We search 9 crystals of space group P4/mmm for a net spin moment per atom of 1.376 μB, allowing 0.070 μB either way. One candidate at a time, the net spin moment per atom is calculated with r2SCAN+rVV10 in VASP. The atomic positions and cell shapes were relaxed in advance, using PBEsol. For each candidate, the density of states near the Fermi level is already known from earlier calculations. The values are collected in the following table.

```
candidate	DOS within 0.2 eV of the Fermi level (states/eV per atom)
Ba2MnFeO6	0.187
Co2NiPt	0.751
MnCo7	0.863
Sr2VBiO6	0.077
FeCoNi5Pd	1.132
Nd2CrFeO6	1.208
Mn2CoPd	0.354
Zn2CrAu	0.305
Sr2ZrRuO6	0.184
```

Among crystals of space group P4/mmm, a higher density of states near the Fermi level usually goes with a larger net spin moment per atom, according to earlier results. This helps us decide which candidate to try next.

First up is FeCoNi5Pd. Its net spin moment per atom is 1.151 μB.

That is too low, so next we take a crystal with a higher density of states near the Fermi level: Nd2CrFeO6, whose density of states near the Fermi level is 1.208 states/eV per atom. It gives 1.362 μB.

This crystal matches the target of 1.376 μB, so the search ends after two runs.